**CaTiO3 (I4/mcm): the biaxial strain in the (001) plane required for a prescribed mean nearest-neighbour distance**

For CaTiO3 (I4/mcm), we searched for the biaxial strain in the (001) plane yielding a mean nearest-neighbour distance of 2.0366 Å within 0.0010 Å, with each run calculated at the rigid-ion Morse level in LAMMPS. Runs can be carried out only at -4.5, -3, -1.5 and 0 %, with no intermediate settings.

At 0 %, the initial run returns 2.0459 Å. It is known that stretching a crystal usually moves its atoms apart. As the value reached so far is too high, the search moves to the side this points to, where -3 % gives 2.0266 Å. According to a linear estimate from the last two runs, the target is reached at about -1.4 %. At -1.5 %, the closest available setting, we find 2.0370 Å. The run at -1.5 % gives 2.0370 Å and thus meets the target, which completes the search after three runs.